### Screening crystals of the Cu3Au type by density

Target: a density of 3.259 g/cm³, within 0.300 g/cm³. Candidates: 11 crystals of the Cu3Au type. Each is calculated in turn with PBE, using VASP 6.6.1. The mean atomic mass of each candidate is already known:

```
candidate	mean atomic mass (u)
Cs3Sc	111
Na3Nb	40
RuSb3	117
AlP3	30
Sn3H	89
Zr3B	71
Al3Os	68
Nb3W	116
W3Sn	168
Na3Mo	41
BaAl3	55
```

For crystals of the Cu3Au type, a higher mean atomic mass has mostly gone with a higher density in earlier results, and the choice follows this. Al3Os is calculated first and gives 7.774 g/cm³. Too high, so next a crystal with a lower mean atomic mass: AlP3, at 30 u. It gives 3.310 g/cm³. The target of 3.259 g/cm³ is met by AlP3, at 3.310 g/cm³.